Finding the biaxial strain in the (0001) plane that gives ZnSiN2 (R3m) the right band gap

The aim here is to find the biaxial strain in the (0001) plane at which the band gap of ZnSiN2 (R3m) reaches 0.589 eV, within 0.020 eV. Calculations with PBEsol in VASP provide the answer. Because runs can only be performed at -2.4, -1.2, 0, +1.2 and +2.4 %, the question comes down to choosing among these settings.

To begin with, a run at 0 % gives 0.684 eV. Too high, then. With just one result there is no telling which way to turn, so the search tries −2.4 % next and obtains 0.827 eV. On a linear estimate, the target lies at about +1.6 %. The nearest setting that can be used is +1.2 %, and it gives 0.576 eV. That falls inside the tolerance, which brings the search to a close.